Using RPBE in Elk, we calculate the minimum direct gap of 10 crystals that contain cadmium in sequence until one reaches 1.418 eV within 0.030 eV. The structures used here were obtained from an earlier relaxation with PBEsol. The mean atomic mass of each candidate is already known and listed below.

| candidate | mean atomic mass (u) |
|---|---|
| CdTe (wurtzite) | 120.0 |
| CsCdF3 (cubic perovskite) | 60.5 |
| Cd2PI (R3m) | 95.7 |
| CdTe (zinc blende) | 120.0 |
| CdZnS2 (P-4m2) | 60.5 |
| CdSe (wurtzite) | 95.7 |
| ZnCd3SeS3 (R3m) | 72.2 |
| CdS (wurtzite) | 72.2 |
| Cd2SeS (P-4m2) | 84.0 |
| ZnCdSeS (Pmm2) | 72.2 |

For crystals that contain cadmium, a smaller minimum direct gap has mostly been found together with a higher mean atomic mass, and the selection relies on this.

The search begins with CdSe. Its calculated minimum direct gap is 0.833 eV.

To raise the result, the search moves to a lower mean atomic mass with Cd2SeS (84.0 u), which gives 0.985 eV.

The result falls short of the target. We turn to CdS, whose mean atomic mass is lower at 72.2 u, and obtain 1.410 eV.

The search concludes with this crystal, which matches the target.